## Finding the share of Se replaced by Te that gives MgZnSe2 (P3m1) the wanted volume per atom

This section looks for the share of Se replaced by Te that brings the volume per atom of MgZnSe2 (P3m1) to 24.578 Å³ within 0.100 Å³. Each run is a PET-OMat-S+D3(BJ) calculation in UPET. You can pick from 0, 12.5, 62.5, 87.5 and 100 %, and no other settings are possible for the runs.

We start at 87.5 % and get 29.810 Å³. The value is above the target, but from a single run we cannot tell the direction. A second run at 12.5 % gives 25.001 Å³.

The last step went the right way but not far enough, so we go further, to 0 %. That gives 24.257 Å³. The target of 24.578 Å³ lies between the results for the neighbouring settings 0 % and 12.5 %, but neither result is within the tolerance. The closer of the two is 0 %, with 24.257 Å³. A straight line between the two results reaches 24.578 Å³ at about 5 %.